It is asked which of 11 crystals that contain antimony has an effective electron mass of 0.753 mₑ, within 0.020 mₑ. The effective electron mass is calculated with PBE+D3(BJ) in GPAW for one candidate at a time.

From earlier calculations, the band gap is known for each of the candidates. The table below gives these values.

| candidate | structure | band gap (eV) |
|---|---|---|
| CdSbS3 | C2/m | 0.7 |
| Al3Ga3Sb3AsP2 | P31m | 0.3 |
| NaSbI2Cl2 | P3m1 | 1.4 |
| InBi2SbS6 | Cm | 0.8 |
| BiSbSe2Cl2 | P2_1/m | 1.4 |
| Ca2Sb2Te5 | P-3m1 | 0.4 |
| Sb4Te3Se3 | Pm | 0.3 |
| Na3Sb | P6_3/mmc | 0.6 |
| Bi2Sb2TeSe2S3 | Pm | 0.5 |
| Sb2SeSI2 | Pmc2_1 | 1.3 |
| Sb2AsPO8 | Pm | 3.0 |

Among crystals that contain antimony, earlier results indicate that the effective electron mass is mostly larger where the band gap is larger. The candidates are selected with this in mind.

The search begins with InBi2SbS6, and its effective electron mass is found to be 0.259 mₑ. Since the value falls short of the target, a candidate with a larger band gap is chosen, namely Sb2AsPO8 (3.0 eV). The calculation yields 0.766 mₑ. With this, the crystal that was sought has been found.